Which of the crystals that contain gallium has the Young's modulus we want

Calculations with PET-OMAD-S in UPET 0.3.1, made one candidate at a time, are used to find which of 12 crystals that contain gallium reaches a Young's modulus of 75 GPa, within 6 GPa.

For each candidate, the formation energy has already been calculated. Those values are as follows.

| candidate | structure | formation energy (eV/atom) |
|---|---|---|
| Sc3GaC | Pm-3m | -0.7155 |
| Al3GaSb3P | Pm | -0.1794 |
| GaRu2P | P2_1 | -0.4908 |
| GaAlN2 | P-4m2 | -1.0414 |
| AlGa2AsP2 | Imm2 | -0.4131 |
| AlGa5In2As6N2 | Cm | -0.2481 |
| Sc2AlGaB2N6 | Cm | -1.0844 |
| GaIn3P4 | P-43m | -0.2391 |
| Ga2IrRu | Heusler | -0.4234 |
| AlGa3SbP3 | Pmm2 | -0.3109 |
| Al2GaIn3N6 | P31m | -0.5124 |
| Al3Ga2BP6 | P3m1 | -0.3408 |

Earlier results for crystals that contain gallium show that those with a higher formation energy mostly have a lower Young's modulus, which helps to guide the choice.

The search opens with GaAlN2, and the result is 269 GPa. That is too high, so the next candidate should have a higher formation energy: Al3GaSb3P, with -0.1794 eV/atom. It gives 73 GPa. This is the crystal being sought, so the search ends here.